To find the strain along [110] under uniaxial stress that brings the density of Nb3Pt (Pm-3n) to 11.602 g/cm³ (within 0.007 g/cm³), a series of PBEsol calculations was run in VASP 6.6.1. Runs are available only at -2, -1, 0, +1 and +2 %.

First, at −2 %: 11.751 g/cm³. So far the value is too high, and stretching a crystal usually lowers its density. On that basis 0 % is next. Outcome: 11.678 g/cm³. Drawing a straight line through the last two results puts the target near +2.1 %. At +2 %, the nearest setting available, the result is 11.603 g/cm³. This lies within tolerance of the target of 11.602 g/cm³, and the search ends after three runs.